**Screening crystals that contain aluminium for a target electronic permittivity**

Target: an electronic permittivity of 5.9, within 0.2, among 12 crystals that contain aluminium. Each candidate is calculated in turn using r2SCAN in the unnamed code. For each candidate, the minimum direct gap from earlier calculations is as follows.

| candidate | structure | minimum direct gap (eV) |
|---|---|---|
| LiAlTe2 | I-42d | 2.783 |
| Al2O3 | C2/m | 5.856 |
| Al3As2P | Imm2 | 1.951 |
| NaAlO2 | R-3m | 5.914 |
| Al3InO6 | R-3 | 4.699 |
| CaAlAsO | P6_3mc | 2.963 |
| GaAlN2 | C2/m | 2.868 |
| LiAlO2 | I-42d | 6.110 |
| Al2Au2SeS3 | C2 | 2.641 |
| ZnAlSbTe | R3m | 1.623 |
| Al2GaB3N6 | P3m1 | 4.222 |
| LiAlO2 | R-3m | 7.599 |

Among crystals that contain aluminium, a larger minimum direct gap has mostly gone with a lower electronic permittivity in earlier results. The choice follows this. A first calculation, for Al2GaB3N6, gives 4.8. Below target. Next is CaAlAsO, whose minimum direct gap is smaller, at 2.963 eV. It returns 5.8. That matches the target of 5.9 within the tolerance, so this is the crystal looked for, found after two runs.